Selecting from films that contain germanium by work function

Our target is a work function of 4.13 eV, with a tolerance of 0.05 eV. The candidates are 14 films that contain germanium. We compute their work functions one by one with PBE in GPAW. Before starting, we collect the mean nearest-neighbour distance of each candidate. These results come from earlier calculations and appear in the table below.

```
candidate            crystal structure                     film  mean nearest-neighbour distance (Å)
CoNiGe2(100)                    Pmn2_1                    5.1 Å                                 2.32
Ti4GaSi2Ge(010)                      –  10 Å, Ge at the surface                                 2.53
CoGe(001)                        P2_13                    9.3 Å                                 2.37
Ta5Nb5Si3Ge2(11-20)                  –   8 Å, Ge at the surface                                 2.51
NaCdAu2Ge2(100)                   Imm2                    4.3 Å                                 2.65
HfTiSi2Ge2(100)                     C2                    6.6 Å                                 2.63
TiVGe2(100)                       Immm                    5.3 Å                                 2.59
TiTaSiGe(010)                       Cm                    5.4 Å                                 2.52
LaIrGe3(100)                      I4mm                    4.5 Å                                 2.63
TaWSi2Ge2(100)                    C2/m                   12.3 Å                                 2.64
NaAlGe(100)                     P4/nmm                    8.4 Å                                 2.76
MnGeSn(100)                     P4/nmm                    8.6 Å                                 2.54
W2SiGe3(010)                      Amm2                    4.7 Å                                 2.61
NiGe(010)                         Pnma                    3.5 Å                                 2.39
```

Among films that contain germanium, a larger mean nearest-neighbour distance mostly goes with a smaller work function. This is known from earlier results. It helps us choose the next candidate.

The first candidate is CoNiGe2(100). Its work function comes out as 4.59 eV.

The result exceeds the target. The next candidate should have a larger mean nearest-neighbour distance. We take NiGe(010), whose mean nearest-neighbour distance is 2.39 Å, and obtain 4.84 eV.

The result for NiGe(010) moved away from the target. This goes against the rule of thumb. Clearly the mean nearest-neighbour distance is not all that counts. We continue the search. We are above the target. We therefore move to a larger mean nearest-neighbour distance. The candidate TiVGe2(100) has 2.59 Å and gives 4.17 eV.

The tolerance is met. We have found the crystal after three runs.